Finding the pressure at which SiO2 (rutile) has a desired density

The aim was to find the pressure at which SiO2 (rutile) attained a density of 4.247 g/cm³ within 0.008 g/cm³. Calculations were performed with PBE in VASP 6.6.1. Only the settings 0, 3, 6, 9 and 12 GPa were available for the calculations.

The search began at 0 GPa, which gave 4.133 g/cm³.
The next step followed from the fact that pressure raises the density. Given that the value so far was too low, 6 GPa was evaluated and produced 4.224 g/cm³.
Continuing in the same direction beyond the last setting, a run at 9 GPa gave 4.266 g/cm³.
No setting satisfied the tolerance. The target of 4.247 g/cm³ fell between the results for 6 GPa and 9 GPa, which are neighbours among the available settings. 9 GPa gave the nearest value, 4.266 g/cm³. A straight-line interpolation between the two results reached the target at about 7.6 GPa.